At what number of layers does the electron affinity of MoSe2 (P6_3/mmc) reach 4.31 eV, to within 0.01 eV? This is answered with a series of rev-vdW-DF2 calculations in VASP. The permitted settings are fixed at 1, 2, 3 and 4 layers, and no other values can be requested.

The search begins with a run at 1 layer. The result is 4.03 eV. With the first run at the limit of the range giving too low a value, the remaining settings all lie on one side of it. Of these, 2 layers is taken next. The result is 4.20 eV. This moves towards the target without reaching it. Continuing in the same direction, 3 layers gives 4.28 eV. Still short of the target, although the direction was correct. A run further on, at 4 layers, returns 4.32 eV. The result is close enough to 4.31 eV, and the search stops here after four runs.